Which of 8 crystals that contain titanium has a volume per atom of 17.001 Å³, within 0.300 Å³? We answer this by calculating the volume per atom of one candidate after another with PBE in VASP 6.6.1. The table below gives the known mean atomic mass for every candidate.

<table>
<tr><th>candidate</th><th>mean atomic mass (u)</th></tr>
<tr><td>TiCrO4 (Cmmm)</td><td>27.3</td></tr>
<tr><td>Ti3TaN4 (P-3m1)</td><td>47.6</td></tr>
<tr><td>TiWN (R3m)</td><td>81.9</td></tr>
<tr><td>HfTi4C2N3 (Imm2)</td><td>43.6</td></tr>
<tr><td>Hf2TiNiSi4 (Pm)</td><td>72.0</td></tr>
<tr><td>TiCdPd2 (P4/mmm)</td><td>93.3</td></tr>
<tr><td>CaTi4Se8 (R-3m)</td><td>66.4</td></tr>
<tr><td>TiTa2Ni3 (P-3)</td><td>97.6</td></tr>
</table>

Earlier results for crystals that contain titanium link a higher mean atomic mass to a larger volume per atom in most cases, and the candidates are chosen accordingly.

Hf2TiNiSi4 is calculated first and gives a volume per atom of 15.420 Å³. The value is too low. We therefore turn to TiCdPd2, whose mean atomic mass is higher at 93.3 u, and obtain 16.974 Å³. The search is thus complete after two runs, with this crystal as the result.